**Finding the biaxial strain in the (0001) plane that gives Al3Ga2InN6 (P3m1) a chosen minimum direct gap**

The question for Al3Ga2InN6 (P3m1) is at which biaxial strain in the (0001) plane its minimum direct gap reaches 1.12 eV, within 0.01 eV. We answer it with PBEsol calculations in VASP. We cannot choose the setting freely, because runs are possible only at -2.25, -1.5, -0.75 and 0 %.

We start at 0 % and obtain 1.16 eV. Since the first run, made at the end of the range, gave a value that was too high, every setting that could lower it lies on the same side. We take -1.5 % next and find 1.06 eV. A linear estimate based on the last two runs places the target at roughly -0.60 %. At -0.75 %, the closest setting we can use, the result is 1.12 eV. The result therefore meets the target of 1.12 eV within the tolerance, and we end the search.

The following table summarises the runs made, keeping the order in which they were done.

```
strain (%),minimum direct gap (eV)
0,1.16
-1.5,1.06
-0.75,1.12
```